The question is which strain along [001] under uniaxial stress brings the volume per atom of La2LuScO6 (Pm) to 14.734 Å³, within 0.005 Å³. It is answered by PBE calculations carried out with VASP. Runs are available at -1, -0.5, 0, +0.5 and +1 % and at no intermediate or further settings.

The run at 0 % is the first and gives 14.759 Å³.

Because stretching a crystal usually gives it more volume, a value that is too high indicates which side to search. The next setting was −1 %, and the result was 14.706 Å³.

A linear estimate based on the last two runs gives −0.47 %. This is rounded to the nearest available setting, −0.5 %, which gives 14.732 Å³.

This is within the tolerance, so the search ends after three runs.

The table below lists all runs described above in the order in which they were carried out.

```
strain (%),volume per atom (Å³)
0,14.759
-1,14.706
-0.5,14.732
```